Our aim was to identify, among 10 films that contain tellurium, a crystal with an ionisation energy of 5.362 eV to within 0.020 eV. Each candidate's ionisation energy was calculated in turn with PBE in VASP. For each of the candidates, the band gap is available from previous calculations, as shown below.

| candidate | crystal structure | film | band gap (eV) |
|---|---|---|---|
| ZnCd2Te3(100) | I-4m2 | 4.6 Å | 1.934 |
| Zn4HgTeSe4(100) | Imm2 | 6.3 Å | 1.226 |
| Zn4CdTeS4(11-20) | R3m | 4.0 Å | 2.556 |
| GaInTeSe(100) | C2 | 12.7 Å | 0.807 |
| Cd4HgTe5(100) | Imm2 | 7.0 Å | 1.272 |
| CdHg4Te5(100) | I-4m2 | 4.7 Å | 1.292 |
| ZnTe(11-20) | wurtzite | 4.4 Å | 2.673 |
| Pb3TeSeS(11-20) | P3m1 | 6.6 Å | 0.704 |
| Te5Se(100) | C2 | 5.8 Å | 0.226 |
| MgCd4TeS4(100) | I-4m2 | 6.4 Å | 1.079 |

For films that contain tellurium, previous results indicate that the ionisation energy tends to be higher where the band gap is larger, and the choice of the next candidate followed this trend.

1. We began with GaInTeSe(100) and obtained an ionisation energy of 5.083 eV.
2. As that fell short of the target, CdHg4Te5(100) followed, a crystal with a larger band gap (1.292 eV), and it gave 5.139 eV.
3. Since the value lay below the target, the next candidate was Zn4CdTeS4(11-20), which has a larger band gap of 2.556 eV, and its calculation returned 5.937 eV.
4. A linear estimate from the latest two points places the target at a band gap of about 1.645 eV, and ZnCd2Te3(100), whose band gap of 1.934 eV is closest among those left, gave 5.353 eV.

The search therefore stopped with this crystal as the one being looked for.